### Finding the right biaxial strain in its plane for a chosen film height in Zr2TeSe2S (single layer)

The goal is a film height of 3.461 Å for Zr2TeSe2S (single layer), give or take 0.006 Å. The question is what biaxial strain in its plane gets there. We use PBEsol calculations in GPAW 26.7.0 to find out. Runs were possible at a fixed set of settings only. These were -1, 0, +1 and +2 %.

A first calculation at +2 % gives 3.421 Å.

The first run sat at one end of the range of settings, and its value was too low. That leaves only settings on one side. The next run uses +1 %. It gives 3.457 Å. This is close enough to the target of 3.461 Å. The search stops after two runs.